### Search over biaxial strain in its plane for a target maximum zone-centre phonon frequency without LO shift of ZrHfSe2S2 (single layer)

Which biaxial strain in its plane gives ZrHfSe2S2 (single layer) a maximum zone-centre phonon frequency without LO shift of 306 cm⁻¹, within 1 cm⁻¹? Runs with PBE in VASP settle it. Calculations are limited to the settings -1, 0, +1 and +2 %.

We start at 0 % and obtain 300 cm⁻¹.

Since one run cannot tell which way raises the value, the next run is at +1 %, giving 295 cm⁻¹.

A straight line through the last two results points to roughly −1.2 %. We take −1 %, the nearest setting available, and get 306 cm⁻¹.

That meets the target 306 cm⁻¹ within the tolerance. Search complete after three runs.